Using GPAW 26.7.0 with PBEsol+SOC, we search for the thickness of a film with (001) faces at which BaSe (rock salt) has an electron affinity of 2.533 eV, to within 0.020 eV. The geometries used here come from an earlier relaxation with PBEsol. Runs can be done at 6.6, 9.8, 13.1 and 16.4 Å, but not at any setting in between or beyond.

A first calculation at 6.6 Å yields 2.223 eV. Starting at one end of the range gave a value below what we want. From here the search can only go one way, so we try 13.1 Å. The result is 2.490 eV.

The change helped, just not enough, so we push on to 16.4 Å. The result there is 2.535 eV. That falls close enough to 2.533 eV, and the search is done.